The maximum gap near the Fermi level is to be calculated, candidate by candidate, for 16 point defects in crystals that contain manganese until one matches 0.885 eV within 0.050 eV. All runs use PBEsol in the unnamed code. Earlier calculations give the distance to the site's neighbours of each candidate:

\begin{tabular}{lrrr}
\hline
candidate & crystal structure & defect & mean distance to neighbours (Å) \\
\hline
MgMn4O6 & P-1 & Ru-doped, cell of 33 atoms & 2.0690 \\
MnNiCl4 & – & 25\% In, sheet & 2.5190 \\
MnNiF6 & R-3 & Sn-doped, cell of 32 atoms & 1.9743 \\
MnGa2Se4 & I-4 & Al-doped, cell of 35 atoms & 2.4213 \\
MnHg2S3 & I-4m2 & Bi-doped, cell of 24 atoms & 2.7062 \\
La2MgMnO6 & R-3 & Li-doped, cell of 40 atoms & 2.0169 \\
MnNiF4 & Cmmm & Cu-doped, cell of 24 atoms & 2.0891 \\
MnF2 & P4\_2/mnm & Ga-doped, cell of 24 atoms & 2.1471 \\
MnNiHO3 & Cmc2\_1 & Au-doped, cell of 24 atoms & 2.1456 \\
MgMn2O8 & – & Re-doped, sheet, cell of 33 atoms & 1.7288 \\
Li2MnO3 & C2/m & N-doped, cell of 36 atoms & 2.0435 \\
MnCd3Te4 & Pmm2 & Sb-doped, cell of 32 atoms & 2.7223 \\
MgMnCr4Se8 & F-43m & Co-doped, cell of 28 atoms & 2.4033 \\
Rb2MnCl6 & Fm-3m & I-doped, cell of 36 atoms & 2.6365 \\
CsMnSb & P4/nmm & Sn-doped, cell of 24 atoms & 2.7199 \\
BaLa2MnS5 & I4/mcm & Lu-doped, cell of 36 atoms & 2.8761 \\
\hline
\end{tabular}

Among point defects in crystals that contain manganese, previous calculations indicate that those with a larger distance to the site's neighbours tend to have a smaller maximum gap near the Fermi level. The search uses this trend.

Starting with Cu-doped MnNiF4, we obtain a maximum gap near the Fermi level of 0.597 eV. The result falls short of the target. We turn to Sn-doped MnNiF6, whose distance to the site's neighbours is smaller at 1.9743 Å, and obtain 0.890 eV. This crystal meets the target of 0.885 eV within the tolerance, so the search stops here.